The question is which of these 13 crystals that contain germanium has a maximum zone-centre phonon frequency without LO shift of 233.38 cm⁻¹, within 40.00 cm⁻¹. The maximum zone-centre phonon frequency without LO shift is calculated with SevenNet-l3i5 in SevenNet 0.13.0, one candidate at a time. The table lists the volume per atom for each candidate, as obtained in earlier calculations.

| candidate | volume per atom (Å³) |
|---|---|
| Zn4CdGeO6 (Cm) | 13.71 |
| TiNbGe2 (R-3m) | 17.67 |
| Sr2Si2GeO8 (P4bm) | 13.62 |
| Si5Ge2SnC4 (Cm) | 14.57 |
| Si3GeO8 (C2) | 15.43 |
| SiGeSn2O8 (Pm) | 10.65 |
| Sc2GeTe2Se2 (I-4m2) | 26.66 |
| Mn2SiGe (P2_1) | 12.44 |
| LuFe6Si3Ge3 (P-6m2) | 13.16 |
| Ge2SnO6 (C2) | 15.56 |
| CrGe2Se3 (Immm) | 21.25 |
| ZrPtGe (half-Heusler) | 19.96 |
| GeSn2C5 (P3m1) | 12.77 |

In earlier results for crystals that contain germanium, the volume per atom and the maximum zone-centre phonon frequency without LO shift mostly move in opposite directions. A larger volume per atom therefore points to a lower maximum zone-centre phonon frequency without LO shift, and that guides the choice. I started with SiGeSn2O8 and got a maximum zone-centre phonon frequency without LO shift of 805.27 cm⁻¹. Too high. The next candidate is TiNbGe2, whose volume per atom is larger at 17.67 Å³, and it gives 265.33 cm⁻¹. That is within the tolerance, so this crystal is the one being looked for.